Question: which of 12 films that contain caesium has an ionisation energy of 6.842 eV, within 0.100 eV? The ionisation energy is calculated for one candidate at a time, with HSE06@PBE in GPAW 26.7.0. Before these calculations, all structures had been relaxed using r2SCAN.

Earlier calculations give the band gap of each candidate:

| candidate | crystal structure | film | band gap (eV) |
|---|---|---|---|
| CsLiS(11-20) | P6_3/mmc | 6.4 Å | 2.8 |
| CsSbF6(11-20) | R-3 | 3.8 Å | 8.1 |
| Cs2PtBr6(110) | Fm-3m | 7.5 Å | 2.7 |
| Cs3BrCl2(11-20) | P-3m1 | 9.9 Å | 5.0 |
| CsK2I3(001) | – | 12 Å, K at the surface | 4.4 |
| CsAuO(100) | Cmcm | 11.6 Å | 2.2 |
| CsKF2(110) | P4/mmm | 8.6 Å | 6.2 |
| CsCdBr3(10-10) | P6_3/mmc | 13.2 Å | 4.2 |
| Cs2Te3(110) | Cmc2_1 | 13.7 Å | 1.5 |
| Cs3HF2(001) | Immm | 19.2 Å | 3.0 |
| CsTlICl(110) | P4mm | 13.7 Å | 3.7 |
| CsO(010) | Immm | 12.7 Å | 2.6 |

Choice of candidate uses a trend from earlier results: among films that contain caesium, those with a larger band gap mostly have a higher ionisation energy.

First candidate: Cs3HF2(001), with an ionisation energy of 3.647 eV. The result lies below the target. The next candidate therefore has a larger band gap: Cs3BrCl2(11-20), at 5.0 eV, which gives 6.125 eV. Linear estimate: target at a band gap near 5.6 eV. Of the remaining candidates, CsKF2(110) at 6.2 eV comes closest. Result: 6.883 eV. Close enough to 6.842 eV, so this crystal is the answer. Stopped after three runs.